Among 14 crystals that contain silver, one with an elastic constant C12 of 65 GPa (tolerance 6 GPa) is sought. Candidates are calculated one by one using PET-OMAD-S in UPET 0.3.1. Earlier calculations give the following values of formation energy for the candidates.

```
candidate	formation energy (eV/atom)
NaAgCl2 (P3m1)	-1.12
AlCuAgPt (P4/mmm)	-0.40
Mg2AlAgSe4 (I-42m)	-0.89
AgPtMo6 (Pm-3)	0.12
AgPt3 (Cu3Au type)	0.03
NaSc2AgTe4 (P4/mmm)	-0.84
AlAg (P4/mmm)	-0.03
MgCdAgSn (F-43m)	-0.02
TaNbAg2 (P4/mmm)	0.28
K2InAgCl6 (Fm-3m)	-1.36
TiAgIr2 (P4/mmm)	-0.31
ScAgSeS (R3m)	-1.14
CdAg2SiSe4 (I-42m)	-0.32
Hf2CdAg (P4mm)	-0.13
```

For crystals that contain silver, earlier results link a higher formation energy to a mostly higher elastic constant C12. The next candidate is chosen on that basis.

1. Run 1: TaNbAg2, 115 GPa.
2. Since the result is above target, Hf2CdAg is chosen for its lower formation energy of -0.13 eV/atom. It gives 54 GPa.
3. A straight line through the two latest points meets the target near a formation energy of -0.06 eV/atom, so AlAg (-0.03 eV/atom) is chosen. Result: 65 GPa.

That matches the target of 65 GPa, so this crystal is the one sought. The search is complete after three runs.